Target: a density of 5.64 g/cm³ (tolerance 0.04 g/cm³) for InP (zinc blende), to be reached by adjusting the share of P replaced by As. Method PBEsol+D3, code SIESTA. The choice of setting is restricted to 0, 25, 50, 75 and 100 %.

A first calculation at 75 % yields 5.44 g/cm³. Since one run cannot show the direction, and the value is below the target, the next run is at 100 %. It yields 5.62 g/cm³. This is within the tolerance, and the search ends after two runs.